## Finding a target volume per atom within crystals of three elements

Here 14 crystals of three elements are searched for a volume per atom of 8.697 Å³, within 0.800 Å³. LDA runs in GPAW 26.7.0 take them one after another. Each candidate comes with a known mean atomic mass, as follows:

| candidate | mean atomic mass (u) |
|---|---|
| ScPd2Sn (Heusler) | 94.1 |
| In2SbAs (R3m) | 106.6 |
| Ti4Si3Ge (R3) | 43.5 |
| Al5Ni4Cu (P4/m) | 43.3 |
| Al2Si2O7 (Fd-3m) | 20.2 |
| CuSbN2 (I-42d) | 53.3 |
| InAgAu2 (P3m1) | 154.2 |
| LiBSe2 (P3m1) | 43.9 |
| CsKO (half-Heusler) | 62.7 |
| GaInSb2 (P-4m2) | 107.0 |
| WMoB (P3m1) | 96.9 |
| Mg4TeSe3 (P-43m) | 57.7 |
| CsSbO3 (cubic perovskite) | 60.5 |
| HfTa2C3 (Immm) | 96.1 |

In earlier results on crystals of three elements, mean atomic masses and volumes per atom mostly rise together: a higher mean atomic mass, a larger volume per atom. That guides the choice.

GaInSb2 comes first, with a volume per atom of 30.317 Å³. To bring the value down, the next candidate has a lower mean atomic mass: Al2Si2O7 (20.2 u). It returns 8.213 Å³. The search ends here, after two runs. This crystal is the one sought.